Calculations with GPAW 26.7.0, using HSE06@PBE, are performed candidate by candidate in order to find which of 10 crystals of four elements has a band gap of 1.9 eV, within 0.1 eV. The calculations start from structures that had been relaxed with PBE+D3(BJ). The following table lists the known mean atomic mass of all candidates.

| candidate | structure | mean atomic mass (u) |
|---|---|---|
| Bi2Sb2Te5S | Pm | 133.2 |
| MgZnH4O4 | P2/m | 15.8 |
| CdHgI2Br2 | P-4m2 | 121.1 |
| NbIBrO | C2 | 78.9 |
| Al2B4SbN5 | Amm2 | 24.1 |
| AlGa4In3Te8 | P3m1 | 104.4 |
| Sb2As2Te3Se3 | Pm | 101.3 |
| Si3Ge3As2P4 | Cm | 48.0 |
| MgZnSn2O4 | I4mm | 48.9 |
| Al2B2PN3 | Pmm2 | 18.6 |

Among crystals of four elements, a higher mean atomic mass has generally gone together with a smaller band gap in earlier results. The search makes use of this. Starting with Al2B4SbN5, one obtains a band gap of 1.3 eV. This is too low, so a crystal with a lower mean atomic mass is taken next: MgZnH4O4, whose mean atomic mass is 15.8 u. It gives 5.1 eV. A straight line through the last two results puts the target at a mean atomic mass of about 22.8 u. Of the remaining candidates, Al2B2PN3 comes nearest (18.6 u), and it gives 1.9 eV. This is the crystal that was looked for, and no further candidates need be examined.